# Dependence of the lattice parameter b of KInP2S7 (C2) on pressure

The aim is the pressure that brings the lattice parameter b of KInP2S7 (C2) to 9.98 Å within 0.01 Å. The calculations use r2SCAN in the unnamed code. Calculations are available only at 0, 0.5, 1 and 2 GPa.

A first run at 0 GPa returns 10.08 Å. The value so far is too high. Since pressure usually shortens the lattice parameters, the next run used 1 GPa, which gave 9.98 Å. This result lies within the tolerance, which ends the search after two runs.